**Finding the share of In replaced by B at which InN (wurtzite) reaches a given mean nearest-neighbour distance**

In this exercise we look for the share of In replaced by B at which InN (wurtzite) has a mean nearest-neighbour distance of 1.79 Å, within 0.03 Å. The calculations are done with PET-MAD-S 1.6 in UPET. Only the settings 0, 33.3, 66.7, 83.3 and 100 % are open to calculation, so the search proceeds over this list alone.

Our first run is made at 100 %, and it gives 1.56 Å. With the first setting taken from one end of the range, the value it gives is too low, and so the search can only continue in one direction. Moving on to 83.3 %, we obtain 1.62 Å.

A straight line through the last two runs reaches the target at about 36 %. The nearest available setting is 33.3 %, and it gives 1.78 Å. This is within the tolerance of the target, so the search ends here.